Our task is to locate the thickness of a film with (110) faces that brings the minimum direct gap of CdS (zinc blende) to 1.41 eV, within 0.01 eV, by means of LDA calculations in GPAW. Before these calculations, the structures were relaxed with a different method, PBEsol. Only the settings 6.2, 8.3, 10.3 and 12.4 Å may be used for runs. Intermediate values are not accessible.

The first run, at 8.3 Å, gives 1.53 eV. Because the value is too high and its dependence on the setting is not yet known, a second run follows at 6.2 Å. It gives 1.61 eV. The value has moved the wrong way, so the next setting, 12.4 Å, lies on the other side. It gives 1.33 eV. Between 8.3 Å and 12.4 Å the target must be crossed. Accordingly we calculate at 10.3 Å and find 1.41 eV. This value is close enough to 1.41 eV, and the search is complete after four runs.